Here we search 8 crystals that contain tantalum for one with a maximum zone-centre phonon frequency without LO shift of 815 cm⁻¹, with a tolerance of 20 cm⁻¹. Each step is a vdW-DF-cx calculation in SIESTA 5.4.2 for a single candidate.

Here is the mean atomic mass of each candidate, known before the search begins.

| candidate | mean atomic mass (u) |
|---|---|
| HfTa2 (cubic Laves) | 180.1 |
| TaAgS3 (R3c) | 77.0 |
| TaSn (P6_3/mmc) | 149.8 |
| HfTa3C4 (Pm-3m) | 96.2 |
| HfTaC2 (R-3m) | 95.9 |
| Ta2VC3 (P-6) | 74.8 |
| LiTaO3 (R-3) | 47.2 |
| KTaS3 (R3c) | 63.2 |

Earlier results for crystals that contain tantalum show that those with a higher mean atomic mass mostly have a lower maximum zone-centre phonon frequency without LO shift. We can use this to guide our choice.

The first candidate is HfTaC2, and its maximum zone-centre phonon frequency without LO shift comes out as 713 cm⁻¹.

We are below the target, so we go to Ta2VC3, whose mean atomic mass of 74.8 u is lower. This gives 817 cm⁻¹.

This is within the tolerance of the target, so this crystal is the one we were looking for.